Here we search 14 crystals of two elements for a shear modulus of 87 GPa within 3 GPa. We run r2SCAN calculations in the unnamed code, one candidate after the other.

The following table gives the volume per atom for each candidate, as obtained in earlier calculations.

```
candidate     structure  volume per atom (Å³)
Mg2C       antifluorite                 13.29
SiSn               C2/m                 26.96
SnS           rock salt                 24.46
In2Cd      antifluorite                 27.04
YP            rock salt                 22.94
GaPt3        Cu3Au type                 14.92
LiPt8            I4/mmm                 14.82
VO2              rutile                  9.72
TaC            P6_3/mmc                 13.03
Sn4S5              I4/m                 24.48
NaIn2          P6_3/mmc                 26.40
Th3Y         Cu3Au type                 32.32
In3Pb              Cmmm                 27.64
Li5Zr2             R-3m                 20.07
```

Earlier results for crystals of two elements show that those with a larger volume per atom mostly have a lower shear modulus. We use this to guide the choice.

Our first calculation is for YP, with a result of 64 GPa.

To bring the result up, we pick a crystal with a smaller volume per atom, namely GaPt3 at 14.92 Å³. The calculation gives 88 GPa.

This crystal is the one we were looking for, since its result lies within the tolerance of the target.